Using PBE in the unnamed code, we calculated the density of states near the Fermi level for one candidate at a time in order to find which of 11 films that contain titanium reaches 1.39 states/eV per atom within 0.04 states/eV per atom.

The mean nearest-neighbour distance of each candidate, as obtained in earlier calculations, appears in the table below.

| candidate | crystal structure | film | mean nearest-neighbour distance (Å) |
|---|---|---|---|
| Ti3Au(111) | Cu3Au type | 9.3 Å | 2.846 |
| TiNbMo2(010) | Imm2 | 4.5 Å | 2.580 |
| Ti6CN5(001) | Cmmm | 6.4 Å | 2.072 |
| HfTiMo2C4(010) | C2/m | 7.8 Å | 2.081 |
| TiAlCu2(110) | P4mm | 8.3 Å | 2.508 |
| TiTaN2(10-10) | P-3m1 | 10.2 Å | 2.125 |
| TiNiGe2(100) | Pmn2_1 | 9.8 Å | 2.482 |
| Ti2O3(0001) | R-3c | 4.7 Å | 1.880 |
| TiVCo2Si2(100) | Pmn2_1 | 3.6 Å | 2.302 |
| TiV4Si3(101) | I4/mcm | 6.3 Å | 2.468 |
| TiNb3O8(010) | Cmmm | 3.5 Å | 1.958 |

The selection relied on a trend seen in earlier results for films that contain titanium, in which a larger mean nearest-neighbour distance usually accompanies a higher density of states near the Fermi level.

We began with Ti3Au(111), for which the density of states near the Fermi level was calculated to be 1.70 states/eV per atom.

The result lies above the target. The next candidate, TiNbMo2(010), has a smaller mean nearest-neighbour distance (2.580 Å) and gave 1.38 states/eV per atom.

As the value lies within the tolerance, this is the crystal sought, found after two runs.